For LaLuRu6Si4 (P6/mmm), the pressure is to be found at which the mean nearest-neighbour distance equals 2.531 Å within 0.001 Å. To this end, a series of calculations is performed in VASP with r2SCAN. Runs were possible at 0, 1.5, 3 and 4.5 GPa only, and the discussion below is confined to these settings.

The search begins at 0 GPa, where the result is 2.543 Å. At 1.5 GPa, the calculation gives 2.537 Å. This setting was selected because the preceding value was too high and because pressure usually brings the atoms closer together. A linear estimate based on the last two runs places the target near 3.0 GPa. The closest setting that can be used is 3 GPa, and there the result is 2.531 Å. The result agrees with the target of 2.531 Å to within the tolerance, so no further runs are required.